**A crystal with the wanted mean nearest-neighbour distance among crystals that contain ruthenium**

To find which of 11 crystals that contain ruthenium reaches a mean nearest-neighbour distance of 2.490 Å (within 0.008 Å), I calculated candidates one after the other using r2SCAN in the unnamed plane-wave code.

Below is the mean atomic mass of each candidate, which was known beforehand.

\begin{tabular}{lrr}
\hline
candidate & structure & mean atomic mass (u) \\
\hline
Ba2TlRuO6 & Fm-3m & 67.61 \\
Al3CoNiRu & P3m1 & 49.94 \\
RuMo & P-3m1 & 98.51 \\
CuRuMo2 & P4mm & 89.13 \\
RhRu11 & Pmm2 & 101.22 \\
Al4RhRu3 & P4/mmm & 64.26 \\
VRuSi & half-Heusler & 60.03 \\
Ta5RuW4 & P4/mmm & 174.12 \\
V5Ru & Cmmm & 59.30 \\
Al4CoRu & I4/mmm & 44.66 \\
IrRu3 & Imm2 & 123.86 \\
\hline
\end{tabular}

For crystals that contain ruthenium, previous results suggest that the mean atomic mass and the mean nearest-neighbour distance mostly rise together. Candidates with a higher mean atomic mass should therefore have a larger mean nearest-neighbour distance, and I chose on that basis.

Starting with RuMo, I got a mean nearest-neighbour distance of 2.665 Å.

To bring the value down, I chose V5Ru, with a lower mean atomic mass of 59.30 u, and it gave 2.556 Å.

Too high, so I picked Al4CoRu, whose mean atomic mass of 44.66 u is lower. Its result was 2.490 Å.

This one fits, and the search ended after three runs.